The question is which of 9 films that contain tellurium has an ionisation energy of 5.28 eV, within 0.05 eV. I calculated the ionisation energy one candidate at a time with TPSS in VASP. Before these calculations, the geometries had already been relaxed with PBEsol. The table below lists the band gap of every candidate, as known from earlier calculations.

| candidate | crystal structure | film | band gap (eV) |
|---|---|---|---|
| RbIn3Au2Te6(101) | – | 8 Å, Au at the surface | 1.3 |
| Sr2Li2TeC(100) | Pmn2_1 | 8.2 Å | 0.3 |
| Ge4SnTe4Se(11-20) | R3m | 6.3 Å | 0.4 |
| RbInTe2(101) | – | 8 Å, Rb at the surface | 1.5 |
| HgCdTe2(100) | Pmn2_1 | 6.9 Å | 1.6 |
| Ge2TeS(010) | Cm | 10.0 Å | 0.6 |
| In2Te5(100) | I4/m | 12.0 Å | 1.1 |
| GeSnTeSe(110) | P4mm | 5.9 Å | 0.9 |
| Cd3TeSe2(11-20) | P3m1 | 4.4 Å | 2.1 |

In earlier results for films that contain tellurium, the ones with a larger band gap mostly had a higher ionisation energy, which is what I used here.

The first candidate is RbInTe2(101), and its ionisation energy comes out as 4.62 eV. That is too low. The next candidate has a larger band gap. It is Cd3TeSe2(11-20), at 2.1 eV, and it gives 5.59 eV. Since the value is too high, the next choice is HgCdTe2(100), whose band gap is smaller at 1.6 eV. The result is 5.28 eV. This crystal is the one I was searching for.